In this section I try to find which of 10 films that contain oxygen has an ionisation energy of 3.45 eV to within 0.10 eV, calculating the ionisation energy of one candidate after another with PBEsol in CP2K. The geometries were not relaxed as part of these calculations, but had been relaxed beforehand with HSE06.

The following table summarises the band gap of each candidate as known from earlier calculations.

| candidate | crystal structure | film | band gap (eV) |
|---|---|---|---|
| MgGeO3(10-11) | R-3 | 12.3 Å | 2.545 |
| SrZnO2(010) | Pnma | 5.0 Å | 1.137 |
| LaNbO4(110) | C2/c | 9.8 Å | 3.990 |
| Ba3MoO6(010) | C2/m | 6.0 Å | 2.635 |
| Ba2Cu2O3(100) | C2/m | 12.9 Å | 1.667 |
| Ca2Ge3O8(110) | C2/m | 15.4 Å | 3.028 |
| NbGaO4(001) | P2/c | 9.9 Å | 2.597 |
| LaTaO4(110) | Cmc2_1 | 7.6 Å | 3.773 |
| Ba2Sn3O8(110) | C2/m | 5.7 Å | 1.948 |
| Mg2V2O7(110) | C2/m | 10.1 Å | 2.934 |

The choice of candidates was guided by earlier results for films that contain oxygen, which show that those with a larger band gap mostly have a higher ionisation energy as well.

Starting with MgGeO3(10-11), the ionisation energy comes out as 5.90 eV. Since the result is too high, I chose a crystal with a smaller band gap next, namely Ba2Cu2O3(100) (1.667 eV), and it gives 3.40 eV. This value is sufficiently close to the target, so this crystal is the one the search was aiming for.